## Setting the density of MnCo2 (CdI2 type) by adjusting the strain along [1-100] under uniaxial stress

This section determines the strain along [1-100] under uniaxial stress for which MnCo2 (CdI2 type) attains a density of 9.432 g/cm³, to within 0.007 g/cm³, using PBEsol calculations in GPAW. It should be kept in mind that the runs are restricted to the settings -1, 0, +1 and +2 %.

As a starting point, a run at 0 % yields 9.480 g/cm³.
Stretching a crystal usually lowers its density, as is known from physics. With the current value too high, this fixes the side on which the next setting lies, and +1 % was therefore run. Its result was 9.432 g/cm³.
This result lies close enough to the target, so no further runs are needed.